Using GPAW with WC, we go through 12 crystals that contain indium, one at a time, to find a minimum direct gap of 0.741 eV within 0.090 eV. Before these calculations, all structures had been relaxed with PBE. We already have the mean atomic mass for all candidates, as listed below.

| candidate | mean atomic mass (u) |
|---|---|
| GaIn3O6 (Cm) | 51 |
| AlIn5P6 (Pm) | 66 |
| Ga2InP3 (Cm) | 58 |
| ScAlIn2O6 (R3) | 40 |
| Ga3InO6 (Cm) | 42 |
| AlInO3 (Cc) | 38 |
| ScInO3 (R32) | 42 |
| Sc3InO6 (Cm) | 35 |
| YInB2N4 (Cm) | 35 |
| InAlN2 (P3m1) | 42 |
| In2GeSnO7 (Cm) | 48 |
| Al2GaInO6 (P-3m1) | 33 |

Earlier results for crystals that contain indium show that those with a higher mean atomic mass mostly have a smaller minimum direct gap. We use this to guide the choice.

First up is GaIn3O6. Its minimum direct gap is 1.036 eV. We need to come down, so we try a higher mean atomic mass: Ga2InP3 at 58 u, which gives 0.699 eV. This is close enough, so the search ends with this crystal after two runs.